Among 14 crystals of four elements, one is sought whose bulk modulus equals 46 GPa, to within 7 GPa. Candidates are calculated one after another with PBEsol, using VASP. Earlier calculations provide the mean nearest-neighbour distance of each candidate, as listed in the following table.

| candidate | structure | mean nearest-neighbour distance (Å) |
|---|---|---|
| AlGa2AsP2 | Cm | 2.3715 |
| ZnInPS | R3m | 2.3904 |
| Ga3InCd2O8 | R-3m | 2.0463 |
| MgZnCd2Te4 | Cm | 2.7203 |
| Al2InSbAs2 | I-4m2 | 2.5434 |
| Al3InB2N6 | P1 | 1.7122 |
| ScAlIn2N4 | R-3m | 2.2031 |
| AlInCu2O4 | P2/m | 1.8835 |
| MnCr3AlGa | P4mm | 2.4184 |
| Al2GaBN4 | I-42m | 1.7218 |
| Na2TaNbO6 | P4/m | 2.0835 |
| Sc2TiSnO7 | Cm | 1.9103 |
| Sc2AlInN4 | R-3m | 2.1897 |
| Sc2GaInO6 | Cm | 1.9974 |

In crystals of four elements, a larger mean nearest-neighbour distance has usually been associated with a lower bulk modulus. This observation, limited to crystals of four elements, guides the order in which candidates are examined. For Sc2GaInO6, the first candidate, the bulk modulus is found to be 111 GPa. Since the value exceeds the target, the search turns to a crystal with a larger mean nearest-neighbour distance, namely AlGa2AsP2 (2.3715 Å). The result is 80 GPa. As the result is too high, Al2InSbAs2 is chosen next, its mean nearest-neighbour distance of 2.5434 Å being larger. It produces 60 GPa. Joining the last two results by a straight line indicates a mean nearest-neighbour distance of roughly 2.6637 Å for the target. The nearest remaining candidate is MgZnCd2Te4 (2.7203 Å), which gives 42 GPa. This crystal is therefore the one sought, and the search concludes.